We determine the biaxial strain in the (0001) plane at which the volume per atom of GaCuSb2Te5 (P3m1) reaches 27.6 Å³ to within 0.1 Å³, using PBE+D3(BJ) calculations performed with GPAW. In the present work, only the settings 0, +1.2, +2.4 and +3.6 % were accessible to calculation.

The first run, at 0 %, gives 26.8 Å³. The current value is too low. As stretching a crystal usually gives it more volume, the appropriate next setting is +2.4 %, for which the calculation returned 27.3 Å³.

A straight line through the last two runs reaches the target at approximately +3.8 %. The nearest available setting, +3.6 %, gives 27.6 Å³. The result agrees with the target of 27.6 Å³ within the tolerance, which concludes the search.

All runs described above are collected in the table below, in chronological order.

| strain (%) | volume per atom (Å³) |
|---|---|
| 0 | 26.8 |
| 2.4 | 27.3 |
| 3.6 | 27.6 |